For GeO2 (P3_121), the aim is an ionisation energy of 9.760 eV, within 0.020 eV, and the quantity to be varied is the thickness of a film with (0001) faces. The calculations were carried out at the HSEsol level in VASP 6.6.1. All structures had been relaxed beforehand at the PBE level. Calculations are, however, available only at 5.8, 7.7, 9.6 and 11.6 Å, so the answer must be drawn from these settings alone.

At 5.8 Å, the calculation yields 9.417 eV. At the extreme setting tried first, the value came out too low. This leaves only the settings on one side of it, and of these 9.6 Å is the next to be tried, yielding 9.662 eV.

Since the previous step fell short, the setting is advanced to 11.6 Å, where the result is 9.762 eV. As this is within the tolerance of the target, the search is complete, having required three runs in all.